This search looks for the biaxial strain in the (110) plane that gives MgCdCo4O8 (F-43m) a strain normal to the plane of -1.4 %, allowing 0.1 %. All runs are done in VASP with PBE. For this search, runs are limited to -1.5, -0.75, +0.75 and +1.5 %.

Run 1 is made at +0.75 %. Result: -0.7 %.

The current value is too high. Since a crystal that is stretched in a plane usually gets thinner across it, the next run moves to +1.5 %, which gives -1.4 %.

The result matches -1.4 % within the tolerance. The search ends here.